I searched 17 crystals that contain sulfur for one with a minimum direct gap of 0.287 eV, allowing 0.060 eV either way. The minimum direct gap of each candidate came from a separate PBEsol calculation in GPAW. The structures were not relaxed with the same method. That step had been done with PBE beforehand.

Before starting, we already had the mean atomic mass for all candidates, given in the following table.

| candidate | structure | mean atomic mass (u) |
|---|---|---|
| Cd4SeS3 | Cm | 78.10 |
| Zn3CdTe3S | Pmm2 | 90.43 |
| Be2CdHgS4 | P3m1 | 57.41 |
| Zn3Se2S | P3m1 | 64.36 |
| ZrSn3S8 | R-3m | 58.65 |
| In2HgS4 | P-42m | 79.78 |
| ScTaPb2S6 | C2/m | 83.27 |
| CdPbS2 | R3m | 95.93 |
| Zn4Te2SeS | P3m1 | 78.47 |
| GaCu2BS4 | I-4 | 41.98 |
| Pb4Te2SeS | P2/m | 149.38 |
| Hg4GeS6 | Cc | 97.03 |
| NaS | P6_3/mmc | 27.52 |
| LiTaS3 | R3c | 56.81 |
| ZnS | P6_3mc | 48.72 |
| BaBeS4 | P2_1/c | 45.76 |
| Mg2Cd4SeS5 | P3m1 | 61.46 |

For crystals that contain sulfur, earlier results suggest a trend: the mean atomic mass and the minimum direct gap tend to move in opposite directions, so those with a higher mean atomic mass mostly have a smaller minimum direct gap. This guides which one to pick. For the first run I took Be2CdHgS4, and the result is 1.045 eV. Too high, so the next choice is a crystal whose mean atomic mass is higher. That is Hg4GeS6, at 97.03 u, and it comes out at 0.324 eV. That is close enough to 0.287 eV, so the search stops with this crystal.